**Crystals that contain bromine: locating a target density**

Given 13 crystals that contain bromine, we look for one whose density equals 3.28 g/cm³ within 0.10 g/cm³, calculating candidates one by one with r2SCAN+D3(BJ) in VASP 6.6.1. The candidates and their known mean atomic masses:

| candidate | mean atomic mass (u) |
|---|---|
| GeBr4 (P-43m) | 78.4 |
| Be2BrCl3 (Cm) | 34.0 |
| InCuBr4 (C2/m) | 83.0 |
| TiBr4 (C2/c) | 73.5 |
| RbK3Se2Br6Cl6 (R3m) | 58.5 |
| HBr (I4mm) | 40.5 |
| TiPBr (P3m1) | 52.9 |
| SiBr3 (C2/m) | 66.9 |
| SnBr4 (P2_1/c) | 87.7 |
| CuBr2 (C2/m) | 74.5 |
| K2BrCl (R-3m) | 48.4 |
| SnSbBr (P3m1) | 106.8 |
| CdGeBr6 (R3) | 83.1 |

In earlier results for crystals that contain bromine, crystals with a higher mean atomic mass mostly have a higher density. This rule, which applies to crystals that contain bromine, directs the search.

For CuBr2, the first candidate, the calculation gives 5.03 g/cm³.

The value exceeds the target, so the choice moves to a lower mean atomic mass. HBr (40.5 u) gives 2.85 g/cm³.

The line through the two most recent results reaches the target near a mean atomic mass of 47.2 u. We take K2BrCl (48.4 u) and obtain 2.46 g/cm³.

The result for K2BrCl moved away from the target, against the rule of thumb. The mean atomic mass is therefore not the only factor. The search continues. Being too low, the value calls for a higher mean atomic mass. For SiBr3, with 66.9 u, the result is 3.31 g/cm³.

The search therefore ends with this crystal.